Finding the pressure that gives Ga (Cmce) a chosen lattice parameter a

Goal: a lattice parameter a of 4.53 Å for Ga (Cmce), within 0.01 Å, by choosing the pressure. Method: PBE, run in GPAW 26.7.0. Only the settings 0, 2, 4 and 8 GPa are open to us.

We begin at 0 GPa. The result is 4.59 Å. So far the value is too high. We know that pressure usually shortens the lattice parameters. The search therefore moves to 2 GPa. The result is 4.53 Å. This meets the target within the tolerance. The search took two runs.